I want to find the biaxial strain in the (0001) plane at which Ti4C3N (R-3m) has a density of 5.14 g/cm³, within 0.01 g/cm³. For this, I run GFN1-xTB calculations in tblite. The protocol allows runs at -0.75, 0, +0.75 and +1.5 % and at no other settings.

My first calculation is at 0 %, with a result of 5.19 g/cm³. The last run left the value too high. Given that stretching a crystal usually lowers its density, the next setting should be +0.75 %. With it I get 5.14 g/cm³. With this the target is met, and I close the search after two runs.